The aim is to find the share of Y replaced by La at which the lattice parameter a of Y3ScO6 (R3) equals 5.81 Å to within 0.01 Å. Calculations were performed with SevenNet-l3i5+D3(BJ) in SevenNet. Within this data set, the setting takes the values 0, 33.3, 66.7 and 100 % only.

The initial calculation at 0 % yields 5.69 Å. An end setting was used first and its value is too low. Only one side is left to search, and 66.7 % comes next, with 5.89 Å. From a straight line through the previous two runs, the target is expected at about 40 %. The next run was therefore made at 33.3 % and gives 5.81 Å. The result agrees with the target of 5.81 Å within the tolerance, so no further runs were made.